## A crystal with a chosen band gap among crystals of space group R3m

We search 13 crystals of space group R3m for one with a band gap of 0.4 eV within 0.1 eV, calculating the band gap with AM05 in Elk 10.4.9 for one candidate at a time. All crystal structures are relaxed beforehand with PBE. The table collects the mean atomic mass of the candidates, which we know before starting.

| candidate | mean atomic mass (u) |
|---|---|
| In2SbAs | 106.6 |
| InAlN2 | 42.5 |
| InAlSb2 | 96.3 |
| AgInTe2 | 119.5 |
| Zr2NiPtSn2 | 112.3 |
| MgPbSeS | 85.6 |
| ZnHgTeSe | 118.1 |
| CsGeCl3 | 62.4 |
| BaTiO3 | 46.6 |
| AlBSbAs | 58.6 |
| Al2AsP | 40.0 |
| Al2SbAs | 62.7 |
| AlGaSbAs | 73.3 |

Among crystals of space group R3m, a higher mean atomic mass mostly goes with a smaller band gap in earlier results. We use this trend to choose the next candidate.

The first candidate, InAlSb2, gives 0.2 eV. Since the result is too low, the next candidate has a lower mean atomic mass. For AlGaSbAs (73.3 u), we obtain 0.2 eV. To bring the value up, we select Al2SbAs, whose mean atomic mass of 62.7 u is lower, and obtain 0.4 eV. This crystal meets the requirement, and no further candidates need checking.